### Screening of crystals of two elements for a target effective electron mass

Question: which of 14 crystals of two elements has an effective electron mass of 0.55 mₑ, within 0.02 mₑ? The effective electron mass is calculated with SCAN in GPAW 26.7.0, one candidate at a time.

Table: band gap of the candidates, from earlier calculations.

| candidate | structure | band gap (eV) |
|---|---|---|
| PbSe | rock salt | 0.5 |
| SiC | zinc blende | 1.7 |
| CaF2 | fluorite | 8.0 |
| CsBr | CsCl type | 5.2 |
| NaBr | rock salt | 5.0 |
| MgO | wurtzite | 4.2 |
| ZnS | wurtzite | 2.8 |
| TlF | rock salt | 2.3 |
| PbTe | rock salt | 0.9 |
| SrF2 | fluorite | 7.5 |
| InF | rock salt | 1.1 |
| PbS | rock salt | 0.6 |
| CaS | rock salt | 2.8 |
| GeC | P6_3mc | 2.4 |

For crystals of two elements, earlier results indicate that the effective electron mass is mostly larger when the band gap is larger. This is used to select candidates.

1. Starting with NaBr gives 0.33 mₑ.
2. The result is too low. CaF2, with a larger band gap of 8.0 eV, follows and gives 0.56 mₑ.

This meets the target within the tolerance, and the search among the crystals ends here.